## Search of crystals that contain tellurium for a target minimum direct gap

This memo records a search among 10 crystals that contain tellurium for a minimum direct gap of 2.267 eV within 0.100 eV, calculating one candidate at a time with LDA in GPAW. The geometries used here come from an earlier relaxation with HSE06.

Each candidate's mean atomic mass is available in advance, as listed:

| candidate | structure | mean atomic mass (u) |
|---|---|---|
| Na3VTe4 | P-43m | 79 |
| AlAgTe2 | I-42d | 98 |
| MgTe | P4_2/mnm | 76 |
| TeO2 | P2_12_12_1 | 53 |
| Pb3TeSe2 | P2/m | 151 |
| CdCuAgSiTe4 | I-4 | 103 |
| TeO2 | P4_12_12 | 53 |
| SrGeTeO6 | P312 | 43 |
| ZnTe | P6_422 | 96 |
| CdCu2SiTe4 | Ama2 | 97 |

Within crystals that contain tellurium, earlier results link a higher mean atomic mass to a smaller minimum direct gap in most cases. The selection relies on this.

The first candidate is Na3VTe4, with a minimum direct gap of 1.089 eV. Since the value falls short of the target, TeO2 (P2_12_12_1) is chosen next for its lower mean atomic mass of 53 u. Result: 3.266 eV. By a linear estimate from the last two results, the target lies at a mean atomic mass near 65 u. MgTe, at 76 u, is the closest remaining candidate and gives 2.204 eV. The target of 2.267 eV is met by this crystal, and the search stops here.